The question considered here is at which biaxial strain in the (0001) plane the in-plane stress of NiBiO3 (R3c) reaches 1.6 GPa, to within 0.3 GPa. It is answered by calculations with PET-OMAD-S in UPET 0.3.1. Calculations can be performed only at the following settings: -1, -0.5, +0.5 and +1 %.

The first run, at −0.5 %, gives −1.5 GPa. At this stage the result is too low. It is known that more stretching needs more tensile stress, and the search therefore moves to +1 %, where the value is 2.9 GPa. Drawing a straight line through the two most recent results, one expects the target at roughly +0.56 %. At +0.5 %, the nearest setting to this, the value is 1.4 GPa. The result is thus close enough to the target, and the search is complete after three runs.